At what biaxial strain in the (001) plane does the density of TaNbO5 (Pm) come to 5.88 g/cm³, within 0.01 g/cm³? To answer this, we ran calculations with PET-OMat-S in UPET at a sequence of settings. The calculations could only be carried out at 0, +0.8, +1.6 and +2.4 %, so the answer has to be read from these settings.

The first run, at +0.8 %, gave 5.81 g/cm³. Since stretching a crystal usually lowers its density, and the value found so far was too low, the search shifted to 0 %, where the result was 5.88 g/cm³. That is close enough to the target of 5.88 g/cm³, and no further runs were needed.